## Finding the biaxial strain in the (0001) plane at which ScAl3O6 (P-3m1) has the wanted minimum direct gap

We want to find the biaxial strain in the (0001) plane at which the minimum direct gap of ScAl3O6 (P-3m1) comes to 4.49 eV, to within 0.02 eV, using LDA calculations in PySCF. We did not relax the structures with the same method. They had been relaxed with PBEsol before these calculations. We can run the calculation at -3, -2, -1 and 0 %, but not at settings between these values.

The search begins at −2 %, with a result of 4.40 eV. The result falls short of the target, but one run alone cannot show which way to move. We therefore ran −1 %, which gives 4.29 eV. Taking a straight line through the last two runs, we expect the target near −2.8 %. The run at −3 %, the nearest setting available, gives 4.50 eV. This lies close enough to the target value of 4.49 eV, so no further runs are needed.